# Matching a chosen minimum direct gap within a set of crystals of space group P-3m1 that contain oxygen

Which of these 11 crystals of space group P-3m1 that contain oxygen reaches a minimum direct gap of 3.671 eV, to within 0.100 eV? To find out, we run PBEsol calculations in the unnamed plane-wave code, one crystal after another.

For reference, the candidates and their formation energies from earlier calculations are:

| candidate | formation energy (eV/atom) |
|---|---|
| Ba3Zr2TiO9 | -3.328 |
| K3NaSe2O8 | -1.454 |
| K3NaTe2O8 | -1.400 |
| Y2O3 | -3.608 |
| GaInCu2O4 | -1.216 |
| Mg2TiO4 | -2.853 |
| In2O3 | -1.493 |
| Ca2GeO4 | -2.468 |
| ZrSiO4 | -2.864 |
| Mg2SiO4 | -2.828 |
| K3NaS2O8 | -1.948 |

Among crystals of space group P-3m1 that contain oxygen, a higher formation energy has mostly gone with a smaller minimum direct gap in earlier results, and the search uses this to choose candidates.

For Mg2TiO4, the first candidate, we get 4.415 eV. Above target. Going to a higher formation energy, we calculate Ca2GeO4 (-2.468 eV/atom) and get 3.623 eV. Since the value is within the tolerance, this is the crystal the search was meant to find.